I looked for the biaxial strain in the (0001) plane that brings the mean nearest-neighbour distance of Zn7CdTe8 (R3m) to 2.6454 Å, within 0.0006 Å, using PET-OMAD-S in UPET and trying one setting after another. Runs are possible only at -1, 0, +1 and +2 %, so that is the set of settings to choose from.

At 0 %, the first calculation came out at 2.6382 Å. Since the value was too low and stretching a crystal usually moves its atoms apart, the sensible next step was +1 %. It gave 2.6418 Å.

From a linear estimate based on the last two runs, the target should lie near +2.0 %, so I went to the nearest available setting, +2 %, and got 2.6451 Å. Since this lies within the tolerance, the search was complete after three runs.